Search for the biaxial strain in the (010) plane that gives AlGa2P3 (Cm) the wanted density

Here the question is at what biaxial strain in the (010) plane the density of AlGa2P3 (Cm) comes to 3.45 g/cm³ within 0.01 g/cm³, and it is answered by PET-OMAD-S calculations run in UPET. At -1, 0, +1 and +2 %, and at no other setting, runs could be performed.

The search begins at 0 %, where the result is 3.55 g/cm³.

Given that stretching a crystal usually lowers its density, and that the value so far is too high, the next setting is +2 %. It gives 3.45 g/cm³.

The result meets the target of 3.45 g/cm³ within the tolerance, which ends the search.